Search among crystals that contain tungsten for a crystal with a given formation energy

Aim: a crystal among 13 crystals that contain tungsten with a formation energy of −0.5978 eV/atom, within 0.1000 eV/atom. Method: PBEsol in the unnamed code, one candidate at a time.

Before starting, I collect the known mean nearest-neighbour distance of each candidate from earlier calculations in a table.

```
candidate          mean nearest-neighbour distance (Å)
EuHfAgWO6 (F-43m)                                2.127
Mg2CdWTe6 (Fm-3m)                                2.901
YWO4 (Cmmm)                                      1.995
HfV2WO8 (Cmm2)                                   1.937
VWSn2S8 (C2/m)                                   2.396
HfTi2WO8 (Cmm2)                                  1.962
NbWGe4 (P4/mmm)                                  2.713
ZrW3N4 (C2/m)                                    2.111
Nb3Co6NiW3 (Cm)                                  2.473
TiW2CN2 (P-6m2)                                  2.153
W4Mo (Fmmm)                                      2.724
W3Ge4 (I4/mmm)                                   2.639
AlCuWMo (F-43m)                                  2.655
```

Earlier results for crystals that contain tungsten show that those with a larger mean nearest-neighbour distance mostly have a higher formation energy. I use this to guide the choice of the next candidate. Run 1: HfTi2WO8, with a formation energy of −2.8729 eV/atom. The last value is too low. I continue with W3Ge4, whose mean nearest-neighbour distance of 2.639 Å is larger, and get −0.0224 eV/atom. Linear estimate from the last two results: the target at a mean nearest-neighbour distance near 2.502 Å. The closest remaining candidate is Nb3Co6NiW3, with 2.473 Å, and it yields −0.1652 eV/atom. I estimate with a straight line through the last two results that the target lies at a mean nearest-neighbour distance of about 1.970 Å. The nearest remaining candidate, YWO4 (1.995 Å), gives −2.6569 eV/atom. From a straight line through the previous two points, I expect the target at a mean nearest-neighbour distance of roughly 2.390 Å. I calculate VWSn2S8 (2.396 Å), the nearest one left, and obtain −0.5393 eV/atom. This is the crystal sought. The search is complete.